Using PBE in Quantum ESPRESSO, I searched for the pressure at which K2ZrZnO4 (F-43m) has a band gap of 1.806 eV, with a tolerance of 0.005 eV. It should be said that runs could only be carried out at 0, 1.5, 3 and 6 GPa, and no intermediate settings were considered.

The first run, at 0 GPa, gives 1.830 eV.

The first run used the setting at one end of the available range, and the value it gave was too high. This meant that only the settings on one side of it were left to try, so the next run used 1.5 GPa, which gave 1.806 eV. This lies close enough to the target of 1.806 eV, and the search was therefore stopped after two runs.